## Finding the right share of Sb replaced by As for the density of BaMg2Sb2 (P-3m1)

The goal is to find the share of Sb replaced by As at which the density of BaMg2Sb2 (P-3m1) comes to 4.33 g/cm³, give or take 0.02 g/cm³. The tool for this is LDA, run in Quantum ESPRESSO 7.5. Runs were possible at a fixed set of values, namely 0, 25, 50, 75 and 100 %.

At 50 %, the first calculation yields 4.53 g/cm³. That is too high. A single run does not show which way to go, so a second run follows at 100 %. It gives 4.34 g/cm³. This meets the target closely enough, and the search ends.